**A search among films that contain magnesium for a target electron affinity**

This section searches 14 films that contain magnesium for one whose electron affinity equals 1.95 eV, allowing a deviation of 0.10 eV. Each candidate is calculated separately in VASP with r2SCAN.

Previous calculations have established the band gap of each candidate. The table below presents these values.

| candidate | crystal structure | film | band gap (eV) |
|---|---|---|---|
| MgTe(110) | rock salt | 12.5 Å | 1.05 |
| MgZn3CdSe5(100) | Imm2 | 6.1 Å | 2.12 |
| Mg3P2(111) | Pn-3m | 13.8 Å | 1.68 |
| MgTiO3(0001) | R-3 | 9.2 Å | 4.13 |
| MgHfIn2O6(11-20) | P-3m1 | 5.2 Å | 2.24 |
| MgCd2S3(010) | Imm2 | 18.4 Å | 2.38 |
| Mg3HgSe2S2(11-20) | P3m1 | 8.3 Å | 2.45 |
| Mg2Ge3O8(100) | C2/m | 14.6 Å | 3.94 |
| Mg5ZnO6(010) | Cmmm | 19.0 Å | 3.01 |
| MgCd2Te2Se(11-20) | P3m1 | 4.5 Å | 2.75 |
| MgHg2S3(11-20) | P3m1 | 6.2 Å | 1.77 |
| MgInBr3(001) | Pnma | 7.6 Å | 3.51 |
| MgCd4Te4S(010) | Cm | 4.6 Å | 2.59 |
| MgPbSeS(11-20) | P-6m2 | 7.9 Å | 2.00 |

For films that contain magnesium, previous results suggest that the band gap and the electron affinity tend to move in opposite directions: those with a larger band gap mostly have a smaller electron affinity. This serves as a guide in the present search.

Starting with MgCd2S3(010), the calculated electron affinity is 4.16 eV.

The result is above the target, which points to a crystal with a larger band gap. For MgTiO3(0001), with a band gap of 4.13 eV, the value obtained is 1.91 eV.

The deviation from the target lies within the tolerance. This crystal is accordingly the one sought, found after two runs.